Which of 8 crystals of three elements reaches a minimum direct gap of 3.861 eV, within 0.070 eV? To answer this, I computed the minimum direct gap of one candidate at a time with B3PW91 in VASP 6.6.1. The following table gives the previously calculated mean nearest-neighbour distance for each candidate.

\begin{tabular}{lrr}
\hline
candidate & structure & mean nearest-neighbour distance (Å) \\
\hline
LaSO & Cmce & 2.2864 \\
MgTiN2 & R-3m & 2.1050 \\
Cd2PbS3 & P-3m1 & 2.7861 \\
SiPbO3 & cubic perovskite & 2.0100 \\
MgHfN2 & R-3m & 2.2138 \\
BaSiO3 & cubic perovskite & 2.0504 \\
HfSiO4 & I4\_1/amd & 1.7052 \\
MgZrN2 & R-3m & 2.2352 \\
\hline
\end{tabular}

Within crystals of three elements, earlier calculations show that the minimum direct gap mostly moves against the mean nearest-neighbour distance, such that a larger mean nearest-neighbour distance means a smaller minimum direct gap. The search followed this trend.

I started the search with LaSO, whose minimum direct gap came out as 3.608 eV.

The value falls short of the target. I therefore chose a candidate with a smaller mean nearest-neighbour distance, namely MgZrN2 (2.2352 Å), and obtained 3.615 eV.

That is too low. Moving to a smaller mean nearest-neighbour distance, I calculated MgHfN2, whose mean nearest-neighbour distance is 2.2138 Å, and found 3.906 eV.

With this result inside the tolerance, I identified this crystal as the one sought.